# Tuning the mean nearest-neighbour distance of KScHf2O6 (Amm2) through the pressure

To find the pressure at which KScHf2O6 (Amm2) attains a mean nearest-neighbour distance of 2.0842 Å, within 0.0010 Å, we performed a series of PBE calculations with VASP 6.6.1. Since runs are possible only at 0, 2.5, 5, 7.5 and 10 GPa, the answer is restricted to these values.

An initial calculation at 0 GPa yields 2.0954 Å.
It is known that pressure usually brings the atoms closer together. As the current result was too high, this pointed to 5 GPa as the next setting, and the run there gave 2.0837 Å.
This value lies within the tolerance, so the search was complete after two runs.
An interpolation between the calculated points places the exact value of 2.0842 Å at approximately 4.79 GPa.